Among 10 single layers, we search for an electron affinity of 3.684 eV, with a tolerance of 0.100 eV. The electron affinity is calculated for one candidate after another, with PBEsol+SOC in GPAW. The structures used here come from an earlier relaxation with PBEsol. We already have the band gap for each candidate from earlier calculations. Here they are.

| candidate | band gap (eV) |
|---|---|
| AlBSb2 | 0.67 |
| Zr3ClF5 | 1.40 |
| Zr3Cl4F2 | 1.10 |
| Ti2SeS3 | 0.32 |
| ZrCl2 | 0.98 |
| ZrF2 | 1.54 |
| AlGaPBr | 0.42 |
| HfSnS4 | 0.18 |
| Al2PBr | 0.45 |
| Zr3Cl2F4 | 1.26 |

The choice was guided by earlier results for single layers. In that group, those with a larger band gap mostly have a smaller electron affinity.

For ZrF2, the first candidate, we get 2.681 eV.

Since the result is too low, we look for a smaller band gap. Zr3Cl4F2 has 1.10 eV. Its result is 2.930 eV.

The result is below the target. The next candidate should have a smaller band gap. We choose AlBSb2, at 0.67 eV. It gives 4.204 eV.

We draw a straight line through the last two results. It meets the target at a band gap of about 0.85 eV. The nearest remaining crystal is ZrCl2 (0.98 eV). Its result is 2.966 eV.

The closest result was AlBSb2's, at 4.204 eV. It is still outside the range where the wanted crystal should be. That range is 0.67 eV to 0.98 eV for the band gap, based on the results so far and the search rule. No untried candidate falls inside it, so the search ends here.